I used PBEsol in GPAW 26.7.0 to find which of 12 films with (110) faces that contain sulfur reaches a minimum direct gap of 1.051 eV. The tolerance was 0.060 eV, and each run covered one candidate.

From earlier calculations we have the mean nearest-neighbour distance for each candidate:

```json
[
  {"candidate": "HfSnS4(110)", "crystal structure": "Imma", "film": "5.1 Å", "mean nearest-neighbour distance (Å)": 2.402},
  {"candidate": "CuBS2(110)", "crystal structure": "I-42d", "film": "7.0 Å", "mean nearest-neighbour distance (Å)": 1.967},
  {"candidate": "GeSnSeS(110)", "crystal structure": "Pmc2_1", "film": "11.7 Å", "mean nearest-neighbour distance (Å)": 2.498},
  {"candidate": "Zn5Te2S3(110)", "crystal structure": "–", "film": "10 Å, Te at the surface", "mean nearest-neighbour distance (Å)": 2.324},
  {"candidate": "Ga2Cu2Te3S(110)", "crystal structure": "–", "film": "8 Å, S at the surface", "mean nearest-neighbour distance (Å)": 2.410},
  {"candidate": "GeS2(110)", "crystal structure": "I-42d", "film": "7.9 Å", "mean nearest-neighbour distance (Å)": 2.164},
  {"candidate": "SiS2(110)", "crystal structure": "I-42d", "film": "13.3 Å", "mean nearest-neighbour distance (Å)": 2.104},
  {"candidate": "ReMoTe2S2(110)", "crystal structure": "Imm2", "film": "10.0 Å", "mean nearest-neighbour distance (Å)": 2.449},
  {"candidate": "CaSO4(110)", "crystal structure": "F-43m", "film": "12.0 Å", "mean nearest-neighbour distance (Å)": 1.610},
  {"candidate": "Cd3SeS2(110)", "crystal structure": "Cmc2_1", "film": "12.6 Å", "mean nearest-neighbour distance (Å)": 2.504},
  {"candidate": "PbSnS2(110)", "crystal structure": "P4/mmm", "film": "5.9 Å", "mean nearest-neighbour distance (Å)": 2.592},
  {"candidate": "GePbSeS(110)", "crystal structure": "Pmn2_1", "film": "7.6 Å", "mean nearest-neighbour distance (Å)": 2.608}
]
```

Among films with (110) faces that contain sulfur, a larger mean nearest-neighbour distance mostly goes with a smaller minimum direct gap. That is what earlier results show. It guided my choice here.

I started with SiS2(110), which gives 2.426 eV. Too high, so I picked Ga2Cu2Te3S(110), whose mean nearest-neighbour distance is larger at 2.410 Å. Its result is 1.004 eV. That matches the target of 1.051 eV. The search ends with this crystal, after two runs.